Screening crystals that contain gallium for a wanted effective electron mass

We have 14 crystals that contain gallium and want the one whose effective electron mass is 0.042 mₑ, within 0.010 mₑ. Each candidate gets its own LDA calculation in CP2K, one after another.

Each candidate's minimum direct gap is already known from earlier calculations, and the table below lists them:

```
candidate,structure,minimum direct gap (eV)
AlGa2InO6,Cm,2.276
AlGa4P5,R3m,1.702
Ga2In3P5,R3m,0.508
Ga4AsP3,R3m,1.180
Ga4GeO8,C2/m,2.322
Ga2In2AsP3,Pmm2,0.487
AlGa2As3,I-4m2,0.874
Sc2Al2GaN5,R3m,2.977
Ga5SbAs2P2,Imm2,0.449
Ga3InSe3S,P3m1,0.481
Al4GaN5,R3m,3.459
Al4GaAs5,R3m,1.305
AlGa2BAs4,Cm,0.651
GaIn2P3,Cm,0.633
```

So, going by earlier results for crystals that contain gallium, a larger minimum direct gap mostly means a larger effective electron mass, and that is how the candidate is chosen.

1. We start with Sc2Al2GaN5, and its effective electron mass comes out as 1.344 mₑ.
2. We're above the target, so we pick Ga5SbAs2P2, whose minimum direct gap of 0.449 eV is smaller. That gives 0.048 mₑ.

That settles it: this crystal is the one we were looking for.